For ZrAlNi (P-62m) I wanted the share of Zr replaced by Hf at which the mean nearest-neighbour distance reaches 2.5741 Å, within 0.0010 Å. I searched for it with PET-OMat-S calculations in UPET. The available settings are 0, 33.3, 66.7 and 100 %. No runs are possible between or beyond these values.

I started at 66.7 %, which gave 2.5649 Å. The result lies below the target, but one run says nothing about the direction, so I added a run at 0 %. That gave 2.5832 Å.

A straight line through the last two runs reaches the target at about 33 %. The nearest setting available is 33.3 %, and it gave 2.5737 Å. Since this lies within the tolerance, no further runs were needed. The search took three runs in total.